Finding the share of Sc replaced by Lu for a target lattice parameter a in ScAuSn (half-Heusler)

This run series determines the share of Sc replaced by Lu at which the lattice parameter a of ScAuSn (half-Heusler) reaches 6.5506 Å, within 0.0070 Å. Each run is a PBE calculation in the unnamed plane-wave code. The available settings are limited to 0, 25, 50, 75 and 100 %.

The search starts at 50 %. The result is 6.5875 Å. The first value exceeds the target. To find the direction, a second run is made at 100 %. Its result is 6.6592 Å. Fitting a straight line to the last two runs gives an estimate of 24 %. The run is made at 25 %, the nearest available setting. The result is 6.5506 Å. This meets the tolerance. The workflow ends the search.